Which of these 12 crystals that contain rhodium has a maximum zone-centre phonon frequency without LO shift of 144.57 cm⁻¹, within 20.00 cm⁻¹? We find out by calculating maximum zone-centre phonon frequency without LO shift for one candidate after another with PBE in SIESTA. For guidance, this is the known mean atomic mass of each candidate:

| candidate | mean atomic mass (u) |
|---|---|
| Al2CuRh (P4/mmm) | 55.1 |
| YRh (CsCl type) | 95.9 |
| RhMo (R-3m) | 99.4 |
| FeNiPdRh (Pmmm) | 81.0 |
| CuRhO2 (R-3m) | 49.6 |
| Al3Rh (P4/mmm) | 46.0 |
| RhO2 (rutile) | 45.0 |
| LiRhO2 (R-3m) | 35.5 |
| ZrRh (CsCl type) | 97.1 |
| TiRh3 (Cu3Au type) | 89.1 |
| TaCoRhRu (Pmmm) | 111.0 |
| Rh2O3 (R-3c) | 50.8 |

Earlier results for crystals that contain rhodium show that those with a higher mean atomic mass mostly have a lower maximum zone-centre phonon frequency without LO shift. We can use that to guide the choice.

1. Starting with TiRh3, the result is 216.75 cm⁻¹.
2. The value being too high, the search turns to ZrRh, which has a higher mean atomic mass (97.1 u). Its calculated value is 156.87 cm⁻¹.

This one meets the target of 144.57 cm⁻¹ within the tolerance, which makes it the crystal we were after.